At what pressure does PbClF (P4/nmm) arrive at a volume per atom of 18.762 Å³, give or take 0.080 Å³? The search below answers this with PBEsol calculations in CP2K. Because runs can only be performed at 0, 2, 4 and 6 GPa, the question comes down to choosing among these settings.

A first calculation at 0 GPa yields 20.425 Å³. It is known that pressure lowers the volume per atom. Since the value found so far is too high, the search shifts accordingly to 4 GPa, where the result is 19.229 Å³. On a linear estimate, the target lies at about 5.6 GPa. The nearest setting that can be used is 6 GPa, and it gives 18.758 Å³. That is within the tolerance, so the search ends there, after three runs.